The aim is to find, among 10 crystals of four elements, one whose mean nearest-neighbour distance comes to 2.0804 Å, within 0.0200 Å. I ran r2SCAN in GPAW for one candidate at a time.

Each candidate is listed below with its mean atomic mass, known in advance.

| candidate | structure | mean atomic mass (u) |
|---|---|---|
| TaNbW2C4 | P2/m | 86.2 |
| Ga5InAs3P3 | Cm | 65.1 |
| ZrTiSi2Ge2 | F222 | 56.8 |
| Zr6HfTiN8 | P2/m | 55.4 |
| ZrHfCN | R3m | 73.9 |
| SrZrAl2O6 | I-42m | 32.9 |
| Sr2VInO6 | Fm-3m | 43.7 |
| NbInPb2O6 | P4/mmm | 71.8 |
| Al3GaSb2As2 | P3m1 | 68.0 |
| Hf2SiGeTe8 | Pmmm | 123.2 |

Among crystals of four elements, the earlier calculations mostly pair a higher mean atomic mass with a larger mean nearest-neighbour distance. I applied this rule only to crystals of four elements when choosing the next candidate.

I calculated Ga5InAs3P3 first. The result was 2.4154 Å.

The result was above the target, so the next run was Sr2VInO6, with its lower mean atomic mass of 43.7 u. It gave 2.0865 Å.

That matches the target of 2.0804 Å within the tolerance, which makes this crystal the one sought. The search took two runs.